**Tuning the volume per atom of IrTe2 (C2/m) by share of Te replaced by Se**

The target is a volume per atom of 23.416 Å³ for IrTe2 (C2/m), with a tolerance of 0.200 Å³. We vary the share of Te replaced by Se and compute each setting with PET-MAD-S 1.6 in UPET. Runs are possible only at 0, 16.7, 66.7, 83.3 and 100 %, and the search therefore stays within this set.

We start at 100 % and obtain 19.615 Å³. With the first setting at the edge of the range and its value too low, the search has only one direction to go. It proceeds to 66.7 %, which gives 21.148 Å³. From a linear estimate through the last two points, the target lies at about 17 %. At the nearest setting, 16.7 %, we find 23.554 Å³. The value falls within the tolerance. We stop the search.